Tuning the density of Ni4CuAuSn2 (R-3m) by biaxial strain in the (0001) plane

The aim is to find the biaxial strain in the (0001) plane that brings the density of Ni4CuAuSn2 (R-3m) to 10.571 g/cm³, to within 0.030 g/cm³. Calculations use PBEsol in GPAW 26.7.0. The available settings are 0, +1.5, +3 and +4.5 %, and runs are limited to these.

At +3 %, the first result is 10.790 g/cm³.
Next comes +4.5 %, chosen because stretching a crystal usually lowers its density and the value so far is too high. This run gives 10.566 g/cm³.
Since this falls within the tolerance, no further run is needed.